**Ti2MnOs (Heusler): finding the pressure that gives a chosen mean nearest-neighbour distance**

For Ti2MnOs (Heusler), the mean nearest-neighbour distance depends on the pressure. Runs with PBE in the unnamed code are used to find where it equals 2.631 Å, within 0.001 Å. Runs are possible at 0, 1.5, 3, 4.5 and 6 GPa and at no other setting.

At 0 GPa, the calculation yields 2.638 Å. The current value is too high. Since pressure usually brings the atoms closer together, the setting should move accordingly. The next run uses 3 GPa. Its value is 2.625 Å. By a linear estimate, the target lies at about 1.6 GPa. The closest setting we can use is 1.5 GPa, which gives 2.631 Å. With this result the target is met within the tolerance. In total the search took three runs.